## Finding the biaxial strain in its plane that gives WPI (single layer) the wanted film height

We look for the biaxial strain in its plane at which WPI (single layer) has a film height of 3.422 Å, within 0.009 Å, and run PBE calculations in CP2K 2026.2 to find it. Only -3, -1.5, 0, +1.5 and +3 % are available as settings for the runs.

Our first run uses 0 % and returns 3.474 Å. Since the value is too high and one point gives no direction, we add a run at −1.5 %, which yields 3.519 Å. Fitting a straight line to the last two runs puts the target near +1.7 %. We take +1.5 %, the closest setting, which yields 3.425 Å. That is close enough to the target of 3.422 Å, and the search ends.